We want the gap between filled and empty levels of TaNbAl2N4O2 (P1) to come to 0.995 eV, within 0.040 eV, by changing the share of N replaced by C. Calculations with PBEsol in CP2K 2026.2 show when it does. Before these calculations, the structures had been relaxed with a different method, PBE. Only the settings 0, 6.25, 12.5 and 25 % are available for runs.

A first run at 0 % gives 2.781 eV.
The first result, taken at an end of the range, was too high. That leaves settings on one side only, so we go on with 6.25 %, which yields 1.103 eV.
The step helped but was too short. Continuing to 12.5 % gives 0.914 eV.
Here the search ends without a match. The results for 6.25 % and 12.5 % bracket 0.995 eV, but neither is close enough. The best available is 12.5 %, giving 0.914 eV. Straight-line interpolation puts the target at about 9.8 %.